# Finding the pressure at which SrZrAl2O6 (R32) reaches a target band gap

At which pressure does the band gap of SrZrAl2O6 (R32) reach 3.69 eV, within 0.01 eV? We answer this with PBE calculations in CP2K. All calculations start from structures relaxed beforehand with PBEsol. The settings you can choose from are 0, 4, 8, 12 and 16 GPa, and nothing in between can be run.

Starting at 16 GPa, we obtain 3.73 eV. Our first run sat at the end of the range of settings, and its value came out too high. Only settings on one side remain, so we try 12 GPa next, which gives 3.71 eV. The linear estimate from the last two runs is about 8.0 GPa. Of the available settings, 8 GPa is nearest. It gives 3.69 eV. That is close enough to the target of 3.69 eV, and we stop after three runs.